**Setting the mean nearest-neighbour distance of Ga3AlAs4 (P-43m) by means of pressure**

The target is a mean nearest-neighbour distance of 2.43 Å for Ga3AlAs4 (P-43m), with a tolerance of 0.01 Å. The setting varied is the pressure. Each run uses PET-OMAD-S in UPET 0.3.1. Calculations are available only at 0, 2, 4 and 6 GPa.

The first run is at 0 GPa. It gives 2.46 Å.
A result that is too high calls for a change of setting. The change is chosen because pressure usually brings the atoms closer together. 2 GPa is taken next. It yields 2.43 Å.
At 2 GPa the value of 2.43 Å lies close enough to 2.43 Å. The search stops after two runs.